Matching a wanted minimum direct gap within crystals of space group R3m

Out of 8 crystals of space group R3m, we want the one with a minimum direct gap of 1.88 eV, within 0.04 eV. Candidates are calculated in turn with SCAN, using GPAW. The atoms sit where a prior PBE+D3(BJ) relaxation put them.

This table gives the known mean atomic mass for every candidate.

| candidate | mean atomic mass (u) |
|---|---|
| WTeS | 114 |
| Al2TeSe | 65 |
| MoSeS | 69 |
| GaTe | 99 |
| In2SeS | 85 |
| InTe | 121 |
| YBiSe2S | 98 |
| MoS2 | 53 |

In earlier results for crystals of space group R3m, the minimum direct gap was mostly smaller where the mean atomic mass was higher. This tells us which candidate to try next. Starting with In2SeS, we get 0.75 eV. That is too low, so the next pick has a lower mean atomic mass: MoS2, at 53 u. It gives 1.85 eV. That matches the target 1.88 eV within the tolerance, so this is the crystal we wanted.